### Picking one of the crystals that contain indium by its mean nearest-neighbour distance

The task is to find a crystal with a mean nearest-neighbour distance of 2.567 Å among 12 crystals that contain indium. A result within 0.040 Å counts. We run rev-vdW-DF2 in VASP, one candidate at a time. We already know the mean atomic mass for every candidate. Here it is:

| candidate | structure | mean atomic mass (u) |
|---|---|---|
| InB5As6 | Amm2 | 52 |
| AlIn3Se4 | P1 | 86 |
| InN | NiAs type | 64 |
| AlInB2N4 | P-6m2 | 27 |
| In2GeSnTe5 | R3m | 118 |
| In5BiS9 | Cm | 71 |
| In2TeSe | R3m | 109 |
| InCl | I4/mmm | 75 |
| GaIn7Se8 | Cm | 94 |
| InAu2 | P6_3/mmc | 170 |
| GaInSbI | P3m1 | 108 |
| InAgAu2 | Pmm2 | 154 |

For crystals that contain indium, past results show a trend. When the mean atomic mass is higher, the mean nearest-neighbour distance is mostly larger as well. We let this guide the search.

Candidate one is InB5As6, with a result of 2.008 Å.

To bring the value up, the next candidate has a higher mean atomic mass: In2TeSe (109 u). The result is 2.770 Å.

Draw a straight line through the last two results. It puts the target at a mean atomic mass of about 94 u. Of the candidates left, GaIn7Se8 comes nearest, at 94 u. It gives 2.636 Å.

A linear estimate gives a mean atomic mass of about 86 u. We choose AlIn3Se4, whose mean atomic mass of 86 u is the closest remaining. The calculation gives 2.549 Å.

So this is the crystal that matches the target of 2.567 Å. The search ends.